Calculations with PBEsol in VASP were run for BaSnO3 (R-3) to find the pressure giving a lattice parameter a of 5.5561 Å, within 0.0090 Å. The available settings were 0, 5, 10, 15 and 20 GPa, and no runs were made at other values.

At 5 GPa, the first calculation gave 5.6371 Å. The next setting followed from physics: pressure usually shortens the lattice parameters. As the value was too high, we ran 15 GPa, which gave 5.5570 Å. The value fell within the tolerance around the target of 5.5561 Å, which ended the search.